# The minimum direct gap of crystals that contain magnesium and a search for a chosen value

The question here was which of the 9 crystals that contain magnesium reaches a minimum direct gap of 1.5 eV to within 0.2 eV. I used SCAN+rVV10 in VASP and calculated the candidates one after the other. The crystal structures used here had already been relaxed with HSE06. The candidates and their known mean atomic mass are given in the following table.

| candidate | mean atomic mass (u) |
|---|---|
| MgCN2 (R-3m) | 16.08 |
| MgCN2 (P6_3/mmc) | 16.08 |
| MgZn2CdS4 (I-42m) | 49.46 |
| Mg5CdS6 (C2/m) | 35.52 |
| MgHgS2 (Cm) | 72.25 |
| MgSiO3 (Cmcm) | 20.08 |
| Ba2MgAs2 (Cmc2_1) | 89.76 |
| Sr2MgSb2 (Cmc2_1) | 88.61 |
| Mg3BN3 (P4/mmm) | 17.96 |

My choice was guided by a trend in earlier results for crystals that contain magnesium: those with a higher mean atomic mass mostly have a smaller minimum direct gap.

1. The first candidate I calculated was MgZn2CdS4, and its minimum direct gap came out as 2.5 eV.
2. The value was too high. I therefore picked MgHgS2, with a higher mean atomic mass of 72.25 u, and got 1.4 eV.

So this is the crystal I was searching for, and I stopped at this point.